## The biaxial strain in the (0001) plane required for a target strain normal to the plane of ZrHfCN (R3m)

Which biaxial strain in the (0001) plane gives ZrHfCN (R3m) a strain normal to the plane of -1.866 %, within 0.200 %? Runs with PBEsol in VASP 6.6.1 settle the question. Calculations are available only at the following settings: -3, -1.5, +1.5 and +3 %.

A first run is made at +1.5 %. It gives -0.934 %. It is known that a crystal that is stretched in a plane usually gets thinner across it. As the value is too high, the search moves to +3 % and obtains -1.848 %. The value falls inside the tolerance around the target, -1.866 %, and the search ends.